Search for a wanted substitution energy among point defects in crystals that contain aluminium

The goal is a substitution energy of 2.9 eV, within 0.1 eV, and the candidates are 9 point defects in crystals that contain aluminium. Calculations with PET-OMAD-S in UPET are done for one candidate at a time. From earlier calculations, the change in volume per atom is already known for each candidate. The values are as follows.

```
candidate    crystal structure                      defect  change in volume (%)
AlMoGe                  P3_212  Ga-doped, cell of 27 atoms                 0.195
AlCo2Si2                 P-3m1  In-doped, cell of 45 atoms                 1.544
AlCuSn2O6                   R3  Cd-doped, cell of 40 atoms                 3.096
Zn3Al2Pt3                   Pm  Pb-doped, cell of 32 atoms                 4.379
Ti4Al2CN                 P-3m1  Sn-doped, cell of 32 atoms                 0.826
AlGa3Sb2P2                  Cm  Sn-doped, cell of 32 atoms                -0.046
Nb3Al                    Pm-3n  Mo-doped, cell of 32 atoms                -0.585
Ti2AlN                P6_3/mmc   S-doped, cell of 32 atoms                 3.196
Al2Ga3SbAs4                R3m  Ge-doped, cell of 30 atoms                 0.348
```

Since earlier results for point defects in crystals that contain aluminium mostly pair a larger change in volume per atom with a higher substitution energy, the change in volume per atom of each candidate serves as a guide to its substitution energy.

The search begins with Mo-doped Nb3Al. Its substitution energy is -0.1 eV. Since the value is too low, the next choice is S-doped Ti2AlN, with a larger change in volume per atom of 3.196 %. The result is 2.6 eV. The result is below the target. We therefore move to a crystal with a larger change in volume per atom, namely Pb-doped Zn3Al2Pt3 (4.379 %), which gives 2.9 eV. This is the crystal the search was looking for.